### Selecting from crystals of two elements by maximum zone-centre phonon frequency without LO shift

Among 13 crystals of two elements, which reaches a maximum zone-centre phonon frequency without LO shift of 472.6 cm⁻¹ to within 10.0 cm⁻¹? Calculations with UPET 0.3.1 at the PET-OMat-S level, one crystal at a time, decide it.

From earlier calculations, the candidates have the following mean nearest-neighbour distances:

| candidate | structure | mean nearest-neighbour distance (Å) |
|---|---|---|
| MgAu3 | P6_3/mmc | 2.90 |
| LiAu2 | CdI2 type | 2.70 |
| Cu3Pd | Cu3Au type | 2.62 |
| SiGe3 | P6_3mc | 2.44 |
| ZrCd3 | Cu3Au type | 3.13 |
| Si11Sn | C222 | 2.49 |
| CuPd3 | Pmmm | 2.69 |
| Si3Sn2 | R-3m | 2.52 |
| B2Te5 | I4/m | 2.40 |
| Ag3Mo5 | C2/m | 2.60 |
| TiSi2 | fluorite | 2.57 |
| HfRh3 | Cu3Au type | 2.78 |
| Fe2Ni | I4/mmm | 2.48 |

For crystals of two elements, earlier results mostly pair a larger mean nearest-neighbour distance with a lower maximum zone-centre phonon frequency without LO shift, and this guides the search.

The search begins with ZrCd3, at 157.2 cm⁻¹. Below the target, hence Cu3Pd next, whose mean nearest-neighbour distance of 2.62 Å is smaller. Result: 233.2 cm⁻¹. Since the value is too low, we pick B2Te5 with its smaller mean nearest-neighbour distance (2.40 Å) and obtain 623.7 cm⁻¹. The last two results, joined by a straight line, suggest a mean nearest-neighbour distance of roughly 2.49 Å. The remaining candidate nearest to it, Si11Sn at 2.49 Å, yields 347.8 cm⁻¹. By a straight line through the last two results, the target lies at a mean nearest-neighbour distance of about 2.45 Å. The closest remaining crystal, SiGe3 (2.44 Å), gives 381.1 cm⁻¹. The search ends without a match. The results so far and the search rule put the wanted mean nearest-neighbour distance between 2.40 Å and 2.44 Å, and no untried candidate falls in that range. The closest result was that of SiGe3, at 381.1 cm⁻¹.